Which of 9 bismuth-doped crystals has a maximum gap near the Fermi level of 1.465 eV, within 0.060 eV? The maximum gap near the Fermi level is calculated for one candidate at a time with PBEsol in the unnamed plane-wave code. Earlier calculations provide the distance to the site's neighbours for all candidates, shown in the table.

| candidate | crystal structure | defect | mean distance to neighbours (Å) |
|---|---|---|---|
| Mg2SnSe3 | Immm | Bi-doped, cell of 30 atoms | 2.926 |
| CuBC4N4 | P-43m | Bi-doped, cell of 40 atoms | 2.423 |
| Mg3Zn2O5 | I4/mmm | Bi-doped, cell of 50 atoms | 2.313 |
| Cs4CdAsP | R3m | Bi-doped, cell of 28 atoms | 2.639 |
| ZrHfTiGeO8 | I-4 | Bi-doped, cell of 48 atoms | 2.311 |
| CdCu2SnSe4 | I-42m | Bi-doped, cell of 32 atoms | 2.757 |
| CdTe | zinc blende | Bi-doped, cell of 32 atoms | 2.812 |
| CdSnO3 | Pnma | Bi-doped, cell of 40 atoms | 2.184 |
| Al3In4Sb7 | Cm | Bi-doped, cell of 42 atoms | 2.857 |

Among bismuth-doped crystals, a larger distance to the site's neighbours has mostly gone with a smaller maximum gap near the Fermi level in earlier results, and the search uses this as a guide.

The first candidate is Bi-doped CdCu2SnSe4, with a maximum gap near the Fermi level of 0.252 eV. The value falls short of the target. Next is Bi-doped Mg3Zn2O5, which has a smaller distance to the site's neighbours (2.313 Å), and it gives 1.694 eV. By a linear estimate from the last two results, the target lies near a distance to the site's neighbours of 2.384 Å. The closest remaining candidate is Bi-doped CuBC4N4 (2.423 Å), which gives 1.389 eV. The search ended without a match. Judging by the results so far and the rule that guided the search, the wanted crystal should have a distance to the site's neighbours between 2.313 Å and 2.423 Å, but none of the untried candidates falls in that range. The closest result was that of Bi-doped CuBC4N4, at 1.389 eV.